We search 12 crystals of space group P4/mmm for an elastic constant C44 of 71 GPa, with a tolerance of 3 GPa, calculating one candidate at a time with SevenNet-0 in SevenNet. The table below lists the volume per atom of every candidate, taken from earlier calculations.

```json
[
  {"candidate": "Sr2ScNbO6", "volume per atom (Å³)": 13.78},
  {"candidate": "Sr2HfPbO6", "volume per atom (Å³)": 14.94},
  {"candidate": "SnPb3Te4", "volume per atom (Å³)": 34.81},
  {"candidate": "BaSr2Hf3O9", "volume per atom (Å³)": 14.41},
  {"candidate": "Sr2RuSnO6", "volume per atom (Å³)": 13.32},
  {"candidate": "CaCuS2", "volume per atom (Å³)": 20.15},
  {"candidate": "SnPb3Se4", "volume per atom (Å³)": 29.53},
  {"candidate": "Mn2FeSnC", "volume per atom (Å³)": 11.91},
  {"candidate": "LaYNi2O6", "volume per atom (Å³)": 11.08},
  {"candidate": "Sr2TaFeO6", "volume per atom (Å³)": 13.08},
  {"candidate": "TiNbCo6", "volume per atom (Å³)": 11.87},
  {"candidate": "BaHfSnPbO6", "volume per atom (Å³)": 14.50}
]
```

For crystals of space group P4/mmm, previous calculations suggest that as the volume per atom rises, the elastic constant C44 tends to fall. We choose the next candidate on that basis.

1. Our first candidate, TiNbCo6, gives 86 GPa.
2. This is too high, so the next candidate should have a larger volume per atom: BaHfSnPbO6, with 14.50 Å³. It gives 72 GPa.

That is within the tolerance, so the search ends here after two runs.